# Adjusting the biaxial strain in the (001) plane to set the density of PdPt (P4/mmm)

To determine at which biaxial strain in the (001) plane the density of PdPt (P4/mmm) comes to 17.10 g/cm³ (within 0.01 g/cm³), we performed a series of EAM calculations with LAMMPS. Runs can be carried out only at -1.5, -1, -0.5 and 0 %, with no intermediate settings.

We began at -1 %, which yields 17.06 g/cm³.

It is known that stretching a crystal usually lowers its density. As the value reached so far is too low, the search moves to the side this points to, where -1.5 % gives 17.10 g/cm³. The value is within the tolerance, which ends the search.